Selecting from crystals that contain hafnium by effective hole mass

Question: which of 11 crystals that contain hafnium has an effective hole mass of 0.528 mₑ, within 0.030 mₑ? The effective hole mass is calculated for one candidate at a time with r2SCAN+D3(BJ) in the unnamed plane-wave code. Band gap of each candidate, from earlier calculations:

| candidate | structure | band gap (eV) |
|---|---|---|
| HfSn2SeS5 | P3m1 | 1.07 |
| HfPtS4 | P2/m | 0.99 |
| ThCa2HfBr12 | Pmm2 | 1.61 |
| ZrHfTi2S8 | P-1 | 0.55 |
| Hf2AlPt2Sb | I-42d | 1.17 |
| HfPtSe4 | P2/m | 0.38 |
| La2MgHfO6 | R-3 | 4.86 |
| Zr2Hf3Se7S3 | P3m1 | 0.55 |
| KHf2BiO6 | C2/m | 3.38 |
| Zr2HfSe6 | R-3 | 0.66 |
| ZrHf2Se4S2 | Cm | 0.92 |

Earlier results for crystals that contain hafnium show that a larger band gap mostly goes with a larger effective hole mass. This guides the choice of the next candidate.

1. First candidate: HfPtSe4, with an effective hole mass of 0.380 mₑ.
2. Since the value is below the target, Hf2AlPt2Sb follows, with its larger band gap of 1.17 eV. It gives 0.534 mₑ.

This crystal is the one sought. Search complete.